Which of these 10 crystals of two elements has a shear modulus of 60.32 GPa, within 5.00 GPa? We calculate the shear modulus for one candidate at a time, using PBE in VASP.

Each candidate's mean nearest-neighbour distance is known from earlier calculations, as shown in this table:

```
candidate    structure  mean nearest-neighbour distance (Å)
FeSi             P2_13                                2.277
Lu2O3              R-3                                2.178
MnNi3       Cu3Au type                                2.522
NbO              Pm-3m                                2.131
SiSn             P-3m1                                2.572
Tl2Te5            I4/m                                2.963
HgTe       zinc blende                                2.882
HfZn2      cubic Laves                                2.747
ScBi         rock salt                                3.017
Rh3Ge       Cu3Au type                                2.719
```

To choose well, we use what earlier results show for crystals of two elements, namely that a larger mean nearest-neighbour distance mostly comes with a lower shear modulus. The first candidate is NbO, which gives 150.90 GPa. We are above the target, which points to a larger mean nearest-neighbour distance. The next candidate is Rh3Ge, with a mean nearest-neighbour distance of 2.719 Å, and it gives 59.63 GPa. Rh3Ge meets the target with 59.63 GPa, after two runs.